This entry documents a search among 8 crystals that contain indium for a maximum zone-centre phonon frequency without LO shift of 351.14 cm⁻¹ (tolerance 10.00 cm⁻¹), evaluating candidates individually with PBEsol in the unnamed code. The table below lists, for each candidate, the bulk modulus obtained in earlier calculations.

| candidate | structure | bulk modulus (GPa) |
|---|---|---|
| GaInF6 | R-3 | 26 |
| Al5InPN5 | P3m1 | 153 |
| In4AsP3 | Cm | 64 |
| GaIn5P6 | P31m | 69 |
| AlGa2In2Sb5 | I-4m2 | 48 |
| GaIn3Cd2O8 | R-3m | 146 |
| GaInAsN | Pmc2_1 | 96 |
| YSc4InN6 | Cm | 196 |

The choice of candidate is guided by earlier results for crystals that contain indium: where the bulk modulus is higher, the maximum zone-centre phonon frequency without LO shift is mostly higher as well.

Calculated first, GaIn3Cd2O8 has a maximum zone-centre phonon frequency without LO shift of 603.05 cm⁻¹. The value is above the target. Next comes a crystal with a lower bulk modulus: In4AsP3, at 64 GPa. Its result is 324.90 cm⁻¹. A straight line through the last two results puts the target at a bulk modulus of about 72 GPa. Of the remaining candidates, GaIn5P6 comes nearest (69 GPa) and gives 347.89 cm⁻¹. This crystal is the one that was sought, and the search ends here.